### Search over strain along [1-100] under uniaxial stress for the phonon-limited electron mobility at 300 K of SnS2 (CdI2 type)

This section finds, by PBE+D3(BJ) calculations in Quantum ESPRESSO, the strain along [1-100] under uniaxial stress at which the phonon-limited electron mobility at 300 K of SnS2 (CdI2 type) comes within 1.0 cm²/(V s) of 89.0 cm²/(V s). For the mobility, the bands were fitted to HSE06 in VASP, and the electron–phonon couplings come from a GGA in Quantum ESPRESSO. Calculations are available only at -2.25, -1.5, -0.75 and 0 %.

Starting at 0 %, the value obtained is 74.2 cm²/(V s).

Run 1 was placed at a boundary setting and returned a value below the target. All remaining candidates lie on one side of it. The next run, at -0.75 %, returned 88.5 cm²/(V s).

At -0.75 %, with 88.5 cm²/(V s), the target of 89.0 cm²/(V s) is met after two runs.